# Reaching a target band gap in BaSnO3 (cubic perovskite) by varying the biaxial strain in the (001) plane

Goal: a band gap of 1.251 eV for BaSnO3 (cubic perovskite), within 0.030 eV, by choosing the biaxial strain in the (001) plane. Method: LDA (VWN), run in FLEUR MaX-R8.1. Before these calculations, all structures had been relaxed with PBEsol. Only the settings -3, -2, -1 and 0 % are open to us.

We begin at 0 %. The result is 0.746 eV.

The first run used an extreme setting. Its value is too low. Only settings on one side remain. The next run uses -1 %. It gives 0.907 eV.

A linear estimate from the last two runs points to about -3.1 %. The closest setting we can use is -3 %. The result there is 1.250 eV.

That result is close enough to the target of 1.251 eV. The search stops here.